### Locating a prescribed estimated Vickers hardness within crystals of space group P1

Among 10 crystals of space group P1, the search looks for an estimated Vickers hardness of 6.5 GPa, allowing 0.6 GPa. Each candidate is calculated separately with PET-MAD-S 1.6+D3(BJ) in UPET. Previous calculations provide the following bulk modulus for the candidates.

```
candidate      bulk modulus (GPa)
Al3GaB2N6                     251
AlGa3In2As3P3                  69
AlGa3In2As5P                   65
Ga2In2Sb2AsP                   56
Ga6In6Sb9AsP2                  51
Al2Ga3InN6                    190
Ga6In6Sb9As2P                  50
AlGa3In2AsP5                   74
Al4GaInN6                     194
Al10GaBN12                    210
```

The search is guided by earlier results for crystals of space group P1, in which a higher bulk modulus mostly came with a higher estimated Vickers hardness.

1. The first candidate is Ga6In6Sb9AsP2. Its estimated Vickers hardness comes out as 4.1 GPa.
2. This is too low, so the next candidate has a higher bulk modulus: AlGa3In2AsP5, with 74 GPa. It gives 6.2 GPa.

AlGa3In2AsP5 meets the target of 6.5 GPa with 6.2 GPa, after two runs.